# Search over the biaxial strain in the (100) plane for a target volume per atom of BaTiO3 (P4mm)

To locate the biaxial strain in the (100) plane giving a volume per atom of 12.42 Å³ (within 0.03 Å³) for BaTiO3 (P4mm), a series of PBEsol calculations was run in ABINIT. The grid of settings comprised -1.5, -0.75, 0, +0.75 and +1.5 % only.

The initial setting was 0 %, giving 12.69 Å³.

The result was too high. It is known that stretching a crystal usually gives it more volume. The search therefore moved to -1.5 %, and this run gave 12.44 Å³.

The result met the target of 12.42 Å³ within the tolerance, so no further runs were made.